### The share of Sb replaced by As needed for a target lattice parameter c in AlGa4Sb5 (Imm2)

The question for this entry: at which share of Sb replaced by As does the lattice parameter c of AlGa4Sb5 (Imm2) reach 5.848 Å, within 0.020 Å? We answer it with r2SCAN calculations in VASP 6.6.1. Calculations can be done at 0, 40, 60, 80 and 100 %, and at no other setting.

At 0 % the result is 6.136 Å. The first run sat at one end of the available range and came out too high, so only settings on one side remain. The next run uses 60 % and gives 5.855 Å. This is close enough to the target of 5.848 Å, and the search stops after two runs.